Finding a desired volume per atom among crystals of four elements

This search covers 16 crystals of four elements. We seek a volume per atom of 22.7 Å³ within 0.6 Å³. Each candidate is calculated in turn with PBE in VASP. The table lists the mean atomic mass of each candidate, which is already known.

| candidate | structure | mean atomic mass (u) |
|---|---|---|
| LaScSi2O7 | C2 | 32.00 |
| ZrHfNb2N4 | P-6m2 | 63.94 |
| MgSnPb4S6 | P2/m | 97.01 |
| YPd3I2N2 | Cc | 86.25 |
| Al6GaBSb8 | P-42m | 76.03 |
| Sc2Co2SiSn | Fmm2 | 59.10 |
| Al3InAs3P | Pmm2 | 56.44 |
| ZnIn2SnO6 | P-6m2 | 50.97 |
| LaScAl2O6 | I-42m | 33.38 |
| AlGa5SbAs5 | Pm | 72.66 |
| SiGeSnS6 | Cc | 45.75 |
| Ca2Pr3Al8Fe | R3m | 55.33 |
| BaZrAl2O6 | Imm2 | 37.85 |
| TaNbGaCo3 | P-6m2 | 86.73 |
| Li3NbGa3O8 | R-3m | 30.06 |
| ScNbSn2O6 | Amm2 | 47.13 |

For crystals of four elements, mean atomic mass and volume per atom mostly rise together in earlier results. A higher mean atomic mass therefore suggests a larger volume per atom.

First, Al3InAs3P: the volume per atom is 24.2 Å³.

Since the value is too high, we try ZnIn2SnO6. Its mean atomic mass of 50.97 u is lower. The result is 13.3 Å³.

A straight line through the last two results puts the target at a mean atomic mass of about 55.69 u. Of the remaining candidates, Ca2Pr3Al8Fe comes nearest, at 55.33 u. It gives 22.7 Å³.

The result is close enough to 22.7 Å³, so this is the crystal looked for.